The search seeks, among 13 crystals of space group P-43m, one with a mean nearest-neighbour distance of 2.6458 Å to within 0.0100 Å, calculating each candidate in turn with HSE06 in the unnamed code. The candidates, with their known mean atomic mass:

<table>
<tr><th>candidate</th><th>mean atomic mass (u)</th></tr>
<tr><td>Mg3CdTe4</td><td>87</td></tr>
<tr><td>Hg3PbSe4</td><td>141</td></tr>
<tr><td>Zr3TiNi4Ge4</td><td>71</td></tr>
<tr><td>ZrTi3Ni4Ge4</td><td>63</td></tr>
<tr><td>Hf4PdPt3Ge4</td><td>141</td></tr>
<tr><td>Sn7C</td><td>105</td></tr>
<tr><td>Hg3PbTe4</td><td>165</td></tr>
<tr><td>MgZn7Si4</td><td>50</td></tr>
<tr><td>Hg3PbS4</td><td>117</td></tr>
<tr><td>VAg3Te4</td><td>111</td></tr>
<tr><td>Sc3AlN4</td><td>27</td></tr>
<tr><td>HgPb3S4</td><td>119</td></tr>
<tr><td>Na3VTe4</td><td>79</td></tr>
</table>

Earlier results for crystals of space group P-43m show that those with a higher mean atomic mass mostly have a larger mean nearest-neighbour distance, which guides the choice of candidates.

1. The first calculation, of MgZn7Si4, yields 2.5652 Å.
2. Since the value is too low, ZrTi3Ni4Ge4 follows, with its higher mean atomic mass of 63 u. The result is 2.4377 Å.
3. The value for ZrTi3Ni4Ge4 runs against the expected trend, and mean atomic mass alone does not determine the outcome. Since the value is too low, Sn7C follows, with its higher mean atomic mass of 105 u. The result is 2.4984 Å.
4. To raise the result, Hg3PbSe4, with a higher mean atomic mass of 141 u, is calculated next: 2.7246 Å.
5. The last two results, joined by a straight line, point to a mean atomic mass near 128 u. Among those left, HgPb3S4 at 119 u is closest, and it gives 2.6957 Å.
6. To lower the result, VAg3Te4, with a lower mean atomic mass of 111 u, is calculated next: 2.6376 Å.

It is thus the crystal sought, found after six runs.